At which pressure does the volume per atom of In5SbP2N2 (R3m) come to 22.90 Å³, within 0.06 Å³? We answered this with BEEF-vdW calculations in VASP. Only 0, 1, 2, 3 and 4 GPa are available as settings for the runs.

A first calculation at 2 GPa yields 23.34 Å³. It is known that pressure lowers the volume per atom. The result so far was too high, so the next setting was 4 GPa. This gave 22.70 Å³. The linear estimate is 3.4 GPa. The nearest setting we can use is 3 GPa. It gives 23.01 Å³. Neither 3 GPa nor 4 GPa gives a result within the tolerance, although the two settings are neighbours and the target of 22.90 Å³ lies between their results. The best result is 23.01 Å³, for 3 GPa. A straight line through both results reaches the target at roughly 3.4 GPa.